# Searching films with (11-20) faces for a target electron affinity

This search goes through 12 films with (11-20) faces looking for an electron affinity of 3.35 eV within 0.03 eV. The electron affinity of each candidate comes from a separate PW91 calculation in VASP. We started from structures that had been relaxed with PBEsol.

For reference, the candidates and their band gaps from earlier calculations are:

| candidate | crystal structure | film | band gap (eV) |
|---|---|---|---|
| Lu2Tl5Bi3Te10(11-20) | – | 11 Å, Lu at the surface | 0.46 |
| CaIn2P2(11-20) | P6_3/mmc | 4.0 Å | 0.66 |
| SiGe3(11-20) | P3m1 | 5.9 Å, H-capped | 1.99 |
| SnPbTeS(11-20) | R3m | 8.6 Å | 0.85 |
| Si3Ge(11-20) | R3m | 5.8 Å, H-capped | 1.49 |
| AlAgO2(11-20) | P6_3/mmc | 7.2 Å | 1.55 |
| VGaC2(11-20) | P6_3mc | 5.0 Å | 0.35 |
| Hg3Te2Se(11-20) | P3m1 | 9.0 Å | 0.59 |
| ZnCdSeS(11-20) | R3m | 8.1 Å | 1.83 |
| Pb3TeSeS(11-20) | P3m1 | 4.3 Å | 1.52 |
| SiGeSn2(11-20) | R3m | 4.2 Å, H-capped | 1.69 |
| Li2AlCuAs2(11-20) | R3m | 8.3 Å | 0.51 |

Among films with (11-20) faces, a larger band gap has mostly gone with a smaller electron affinity in earlier results, and the search uses this to choose candidates.

1. To begin, we calculate Pb3TeSeS(11-20) and obtain 3.30 eV.
2. That is too low, so we move to a crystal with a smaller band gap: Si3Ge(11-20), at 1.49 eV. It gives 3.36 eV.

This crystal meets the target within the tolerance. The search took two runs in total.